Problem: at which strain along [010] under uniaxial stress does the transverse strain of Nb2O5 (C2/c) reach -0.360 %, within 0.040 %? I answer this with PET-OMat-S+D3(BJ) calculations in UPET 0.3.1. The settings available to me are -1.6, -0.8, +0.8 and +1.6 %, and nothing in between.

My first calculation is at +0.8 %, and the result is -0.237 %.

+1.6 % is the next setting I try, because the value is too high and a crystal that is stretched in one direction usually shrinks across it. It yields -0.460 %.

The target of -0.360 % lies between the results for +0.8 % and +1.6 %, which are neighbouring settings, but neither result is within the tolerance. The closest is +1.6 %, with -0.460 %. A straight line between the two results reaches the target at about +1.24 %.